**Tuning of the mean nearest-neighbour distance of SiGe2Sn (P-4m2) by biaxial strain in the (001) plane**

The biaxial strain in the (001) plane at which the mean nearest-neighbour distance of SiGe2Sn (P-4m2) reaches 2.5307 Å within 0.0020 Å is sought. It is determined by RPBE calculations with VASP. Calculations can be carried out only at -1, 0, +1 and +2 %.

The first run, at +1 %, gives 2.5548 Å. It is known that stretching a crystal usually moves its atoms apart. With the current value too high, -1 % was therefore chosen next, and 2.5313 Å was obtained. The target of 2.5307 Å is thus met within the tolerance, and the search is concluded after two runs.